We search 11 crystals of space group P6_3/mmc for a minimum direct gap of 5.3 eV, allowing 0.1 eV. The minimum direct gap of each candidate is computed separately with AM05 in VASP 6.6.1. The table below lists the mean atomic mass of each candidate, which is already known:

\begin{tabular}{lr}
\hline
candidate & mean atomic mass (u) \\
\hline
SiO2 & 20.03 \\
SnO2 & 50.24 \\
MgWN2 & 59.04 \\
CuScO2 & 35.12 \\
AlCuO2 & 30.63 \\
MgMoN2 & 37.07 \\
GeO2 & 34.88 \\
C & 12.01 \\
GaN & 41.87 \\
AlN & 20.49 \\
Si & 28.09 \\
\hline
\end{tabular}

Candidates are chosen using a trend seen in earlier results for crystals of space group P6_3/mmc. Those with a higher mean atomic mass mostly show a smaller minimum direct gap.

The first candidate is MgMoN2, and its minimum direct gap comes out as 1.6 eV.

The result falls short of the target. We move to a lower mean atomic mass and take C (12.01 u), which yields 5.2 eV.

This crystal falls within the tolerance and is therefore the match. The search took two runs.